Finding the biaxial strain in the (001) plane that gives KLaRu2O6 (P4/mmm) a wanted strain normal to the plane

Using PET-OMat-S in UPET 0.3.1, the strain normal to the plane of KLaRu2O6 (P4/mmm) is calculated at several values of the biaxial strain in the (001) plane until it comes to -1.372 %, within 0.200 %. The available settings are -3, -1.5, +1.5 and +3 %. Runs at other values are not possible.

At -1.5 % the result is 1.313 %. Current value: too high. Because a crystal that is stretched in a plane usually gets thinner across it, the search moves toward +3 %. Result: -2.370 %.

The linear estimate from the last two runs is about +1.8 %. The nearest setting that can be used is +1.5 %. It gives -1.287 %. With this, the target -1.372 % is met within the tolerance. The search is complete.